One of 12 crystals that contain sulfur is wanted with a minimum direct gap of 0.74 eV, within 0.07 eV. Candidates are calculated one at a time with PBEsol, using GPAW. Each candidate's formation energy has been calculated before, and those values are collected below.

```
candidate          formation energy (eV/atom)
ZnS (P4_2/mnm)                          -0.78
La2Se2S (P-6m2)                         -1.74
Zn2InCuS4 (I-42m)                       -0.67
Pb4Te3S (Pm)                            -0.38
PtS (P4_2/mmc)                          -0.46
Y2TlCuS4 (Cmcm)                         -1.51
Zn2Cd2Te3S (Cm)                         -0.43
CdHgSnSe2S2 (C2)                        -0.38
YAgTeS (R3m)                            -1.07
ZrCu2PbS4 (Pm)                          -0.80
MgHgS2 (P-4m2)                          -0.82
LiBePS4 (I-4)                           -0.75
```

For crystals that contain sulfur, previous calculations show that those with a higher formation energy usually have a smaller minimum direct gap, and the search makes use of this trend. The search starts with LiBePS4, which gives 2.84 eV. The value lies above the target. A higher formation energy is needed, and Pb4Te3S, with -0.38 eV/atom, gives 0.36 eV. Following a straight line through the last two points leads to a formation energy of about -0.44 eV/atom. The best match left is Zn2Cd2Te3S, with -0.43 eV/atom, and the calculation returns 0.48 eV. The result falls short, which calls for a crystal with a lower formation energy. The choice falls on Zn2InCuS4, at -0.67 eV/atom, and the calculation gives 0.79 eV. That falls inside the tolerance, so this is the crystal the search set out to find.